Choosing the strain along [11-20] under uniaxial stress for a target maximum zone-centre phonon frequency without LO shift in MgZnO2 (P-3m1)

This section looks for the strain along [11-20] under uniaxial stress that brings the maximum zone-centre phonon frequency without LO shift of MgZnO2 (P-3m1) to 654 cm⁻¹ within 1 cm⁻¹. Each run is a PBEsol calculation in the unnamed plane-wave code. Runs can only be done at the following settings: -2.4, -1.2, 0, +1.2 and +2.4 %.

The first run, at 0 %, gives 641 cm⁻¹.

The value is below the target, but from a single run we cannot tell the direction. A second run at +1.2 % gives 637 cm⁻¹.

The last step went the wrong way, so we try -2.4 %, on the other side. That gives 654 cm⁻¹.

The result lies within the tolerance, which completes the search.